A search of crystals of space group P4/mmm that contain cobalt for a specified density of states near the Fermi level

We sought, among 10 crystals of space group P4/mmm that contain cobalt, a crystal with a density of states near the Fermi level of 0.37 states/eV per atom to within 0.02 states/eV per atom. Candidates were calculated one after another with PBEsol using Quantum ESPRESSO.

The candidates and their previously known mean atomic mass are as follows.

| candidate | mean atomic mass (u) |
|---|---|
| NbGaCo2 | 70.12 |
| La2VCoS6 | 58.01 |
| CoW | 121.39 |
| TiZn2Co | 59.39 |
| La2VCoO6 | 48.37 |
| Sr2VCoO6 | 38.11 |
| Ti2CoPt | 87.44 |
| TaAlCo2 | 81.45 |
| La2VCoSe6 | 86.15 |
| Al3Co | 34.97 |

Earlier results establish a tendency within crystals of space group P4/mmm that contain cobalt: those with a higher mean atomic mass mostly have a higher density of states near the Fermi level. The candidates were chosen with this in mind.

We began with La2VCoS6, for which the density of states near the Fermi level is 0.66 states/eV per atom.

As the result exceeds the target, we turned to a crystal with a lower mean atomic mass, namely Al3Co (34.97 u), which yields 0.38 states/eV per atom.

This crystal thus satisfies the target of 0.37 states/eV per atom within the tolerance and is the one sought.